Question: which of 13 crystals that contain tantalum reaches an elastic constant C33 of 457.34 GPa, to within 20.00 GPa? Candidates are run one after another with PET-MAD-S 1.6 in UPET 0.3.1.

Earlier calculations have already provided the formation energy for all candidates. They are:

```
candidate  structure  formation energy (eV/atom)
TaNb4VN6       P-62m                     -1.3514
Ti2Ta3C5      I4/mmm                     -0.8928
TaNb7         I4/mmm                     -0.0029
TaRu2         P6_422                     -0.1332
Ta3Pd2        I4/mmm                     -0.2788
Ta3NbC4       P4/mmm                     -0.7238
Zr2TaSiC4       P3m1                     -0.2152
TaZn2BAs4        I-4                     -0.0256
Ta3C2       P6_3/mmc                     -0.4423
TaV2CN2         P3m1                     -1.0143
TaNbN2        P4/mmm                     -1.0638
TaNbRu6       P4/mmm                     -0.1691
YTaC2           R-3m                     -0.6256
```

Earlier results for crystals that contain tantalum show that those with a higher formation energy mostly have a lower elastic constant C33. This helps decide which candidate to try next.

1. A first calculation for TaZn2BAs4 gives an elastic constant C33 of 123.05 GPa.
2. That is too low, so next comes a crystal with a lower formation energy: Ti2Ta3C5, at -0.8928 eV/atom. It gives 568.41 GPa.
3. Going by a linear estimate through the last two results, the target needs a formation energy of about -0.6765 eV/atom. Next is Ta3NbC4, closest at -0.7238 eV/atom, which gives 593.54 GPa.
4. The rule of thumb fails for Ta3NbC4, whose result is further from the target. So the formation energy alone isn't enough, and the search continues. Since that is too high, we pick Ta3C2, whose formation energy is higher at -0.4423 eV/atom. Its result is 456.32 GPa.

That matches the target of 457.34 GPa, so the search ends here.